The biaxial strain in the (010) plane at which CoNiSiGe (P2_1/m) reaches the wanted density

The question was which biaxial strain in the (010) plane brings the density of CoNiSiGe (P2_1/m) to 6.998 g/cm³, give or take 0.005 g/cm³. I answered it with revPBE runs in SIESTA. Keep in mind that the settings are limited to -2, -1, 0, +1 and +2 %.

I started at +1 %. That gave 6.983 g/cm³. The value is too low. From physics, stretching a crystal usually lowers its density. So the next run uses 0 %. The result is 7.001 g/cm³. This lies within the tolerance of the target. The search took two runs. Between the runs, an interpolation puts exactly 6.998 g/cm³ near +0.17 %.